Which of these 9 films with (010) faces that contain bromine has an ionisation energy of 7.240 eV, within 0.080 eV? We find out by calculating ionisation energy for one candidate after another with HSE06@PBE in GPAW. The geometries come from an earlier relaxation with PBEsol.

Let's start from what we have: the band gap of every candidate, known from earlier calculations.

| candidate | crystal structure | film | band gap (eV) |
|---|---|---|---|
| AgBi2S3Br(010) | P2_1/m | 10.0 Å | 2.04 |
| Si2Ge2Br(010) | – | 13 Å, H-capped, Br at the surface | 0.88 |
| CdSbS2Br(010) | C2/m | 7.8 Å | 2.66 |
| Si3GeBr(010) | – | 13 Å, H-capped, Br at the surface | 1.07 |
| Li5BrCl4(010) | Immm | 5.1 Å | 5.96 |
| Cs2BrClO6(010) | Cm | 9.6 Å | 5.79 |
| Zr3Si3Br2N6F4(010) | – | 7 Å, Br at the surface | 4.29 |
| RbInBr4(010) | P2_1/c | 10.8 Å | 3.49 |
| CsPbBr3(010) | Pnma | 4.5 Å | 4.70 |

In films with (010) faces that contain bromine, the trend from earlier results is that the ionisation energy is mostly higher where the band gap is larger. We'll let that guide the choice.

We start with Cs2BrClO6(010), and its ionisation energy comes out at 7.536 eV. Since the result is above the target, we pick Zr3Si3Br2N6F4(010) with its smaller band gap of 4.29 eV. That gives 6.628 eV. From a straight line through the last two results, the target sits at about 5.30 eV in band gap. Nearest of the remaining candidates is CsPbBr3(010) (4.70 eV), which gives 6.959 eV. If you put the results so far next to the rule that guided the search, the window for band gap is 4.70 eV to 5.79 eV. That's where the crystal we're after should be. The trouble is that none of the remaining candidates lands there. Our nearest result is for CsPbBr3(010): 6.959 eV.